Screening crystals of three elements for a target longitudinal speed of sound

The question is which of 13 crystals of three elements has a longitudinal speed of sound of 4.157 km/s, within 0.200 km/s. We calculate the longitudinal speed of sound with PET-OMat-S in UPET, one candidate at a time.

The candidates and their known mean atomic mass are listed in the table.

```
candidate	mean atomic mass (u)
Si4Ge5Sn (I-4)	59
FePtB2 (Pmc2_1)	68
LaMn4Ga8 (I4/mmm)	70
Cd2PCl (P3m1)	73
LiAg3Cl4 (P-43m)	59
TaNbW2 (P4mm)	160
BeAlCo2 (Heusler)	38
Si4PbC5 (I-4)	38
HfTiRu3 (P4mm)	106
TiMoSi (P-62m)	57
CuAuSn2 (P3m1)	124
Ga3AlN4 (P-43m)	37
FeReB8 (C2/m)	33
```

A useful guide comes from earlier results for crystals of three elements: where the mean atomic mass is higher, the longitudinal speed of sound is mostly lower.

A first run for Cd2PCl yields 3.046 km/s.

Since the value is too low, we picked TiMoSi, which has a lower mean atomic mass of 57 u. The result is 6.864 km/s.

A linear estimate from the two most recent results gives a mean atomic mass of about 68 u. The nearest remaining crystal is FePtB2, with 68 u, and it gives 4.930 km/s.

Drawing a straight line through the last two results, we expect the target at a mean atomic mass of roughly 72 u. LaMn4Ga8, with 70 u, is the nearest remaining candidate and gives 4.388 km/s.

After four runs, we stop here without a suitable crystal. To meet the target of 4.157 km/s, the mean atomic mass should lie between 70 u and 73 u, as both our results and the search rule indicate. No remaining candidate has mean atomic mass in that interval. The closest we came was LaMn4Ga8, with 4.388 km/s.